# Biaxial strain in the (001) plane as a handle on the volume per atom of Cr3WO12 (Pm)

We look for the biaxial strain in the (001) plane at which Cr3WO12 (Pm) has a volume per atom of 12.398 Å³, within 0.010 Å³, using rVV10 in the unnamed plane-wave code. We can run the calculations at -1.5, 0, +1.5 and +3 %, and at no other settings.

Starting at 0 %, we get 12.184 Å³.
The current result is too low. We know that stretching a crystal usually gives it more volume, so we move to +3 %, and the value there is 12.395 Å³.
That is within the tolerance, which ends the search after two runs.